Target: a volume per atom of 11.39 Å³ for AlGaIn2O6 (R3), within 0.02 Å³, to be reached by adjusting the biaxial strain in the (0001) plane. Runs use MACE-MPA-0 in MACE 0.3.16. The settings open to us are limited to -1.6, -0.8, 0, +0.8 and +1.6 %.

Run one is at -1.6 % and gives 10.98 Å³.

Current result too low, and stretching a crystal usually gives it more volume, so the search moves to 0 %. Result: 11.18 Å³.

A linear estimate from the last two runs points to about +1.68 %. The closest available setting, +1.6 %, gives 11.39 Å³.

Close enough to 11.39 Å³, and the search stops here.

The runs, in the sequence they were carried out:

| strain (%) | volume per atom (Å³) |
|---|---|
| -1.6 | 10.98 |
| 0 | 11.18 |
| 1.6 | 11.39 |